# Minimum direct gap of Ge (diamond) as a function of thickness of a hydrogen-capped film with (110) faces

For Ge (diamond), the thickness of a hydrogen-capped film with (110) faces is sought that gives a minimum direct gap of 0.9 eV, with a tolerance of 0.1 eV. All runs use PBE in GPAW 26.7.0. The protocol allows calculations at 6.1, 10.2, 14.3 and 18.3 Å and at no intermediate or further settings.

At 14.3 Å the first result is 0.6 eV. Below target, direction unknown. Second run at 10.2 Å: 0.9 eV. This meets the target of 0.9 eV within the tolerance, and the search stops here.